Calculations with Stillinger-Weber in LAMMPS were made to find at which share of S replaced by Te the density of Zn6SeS5 (P-4m2) would come to 5.412 g/cm³, with a tolerance of 0.070 g/cm³. Only the settings 0, 40, 60, 80 and 100 % were open to calculation.

The first run, at 60 %, gave 5.148 g/cm³. As the result lay below the target and the direction was not yet known, a second run was made at 100 %. This gave 5.601 g/cm³. The last two runs, joined by a straight line, pointed to about 83 %. The next run was therefore made at 80 %, the nearest setting available, and gave 5.399 g/cm³. With this value inside the tolerance, the search was complete after three runs.

All calculations mentioned in this section appear below, listed in the sequence in which they were run.

```
share replaced (%)  density (g/cm³)
60                            5.148
100                           5.601
80                            5.399
```